Calculations with PBE in VASP 6.6.1 are used to identify the share of Sb replaced by As that brings the Young's modulus of GaAlSb2 (Cm) to 100.34 GPa, within 1.00 GPa. Only the settings 0, 25, 50, 75 and 100 % are accessible to calculation.

A first calculation is carried out at 75 % and returns 91.48 GPa.

The value falls short of the target, but one run gives no indication of the direction to take. A second run at 100 % gives 100.19 GPa. The value falls within the accepted tolerance, which brings the search to an end after two runs.